Calculations with PET-OMat-S, performed in UPET, are used to find the pressure that brings the mean nearest-neighbour distance of Al2TeSe4 (I4/m) to 2.4895 Å within 0.0005 Å. Runs can be carried out at 0, 0.5, 1 and 1.5 GPa and at no other settings.

The first calculation, at 0 GPa, gives 2.4926 Å. It is known that pressure usually brings the atoms closer together. With the value so far too high, 0.5 GPa was therefore calculated next, giving 2.4893 Å. Since the deviation from 2.4895 Å is within the tolerance, this setting was accepted and the search was terminated after two runs. By interpolating between the calculated points, a setting of about 0.470 GPa is estimated for a value of exactly 2.4895 Å.